The following runs, performed with PBE in Quantum ESPRESSO, seek the thickness of a film with (10-10) faces that brings the mean nearest-neighbour distance of Al2Cu (CdI2 type) to 2.4981 Å, with a tolerance of 0.0030 Å. Calculations are available only at the following settings: 5, 7.5, 10 and 12.5 Å.

Starting at 10 Å, the value obtained is 2.5112 Å. Being too high, this value calls for a second run, since the direction cannot be inferred from one point. At 12.5 Å the result is 2.5143 Å. Since the value moved away from the target, the next setting, 7.5 Å, is chosen on the other side. The result is 2.4962 Å. The deviation from the target is within the tolerance, and the search stops here.